Sought is the strain along [010] under uniaxial stress that brings the volume per atom of NaZnO4 (P2/m) to 11.393 Å³, to within 0.006 Å³, as calculated with PET-OMat-S in UPET. Runs can be done only at -0.75, 0, +0.75 and +1.5 %.

To begin, 0 % is tried, giving 11.355 Å³. So far the result is too low, and stretching a crystal usually gives it more volume. This points to +0.75 % as the next setting. It gives 11.392 Å³. Since this lies within the tolerance of the target value, no further runs are needed.